Search over shear strain between [100] and [010] for a set band gap of TiS3 (P2_1/m)

Goal for TiS3 (P2_1/m): find the shear strain between [100] and [010] that gives a band gap of 0.412 eV, to within 0.009 eV. Runs are done in VASP at the r2SCAN+D3(BJ) level. Calculations are limited to 0, +1.8, +3.6 and +5.4 %.

The first setting tried is +5.4 %, which gives 0.345 eV. With the first run at the end of the range and the result too low, the search can only go one way. +1.8 % comes next and gives 0.484 eV. Drawing a straight line through the two latest results points to roughly +3.7 %. At +3.6 %, the nearest setting, the value is 0.418 eV. That is within the tolerance of the target, so the search stops here.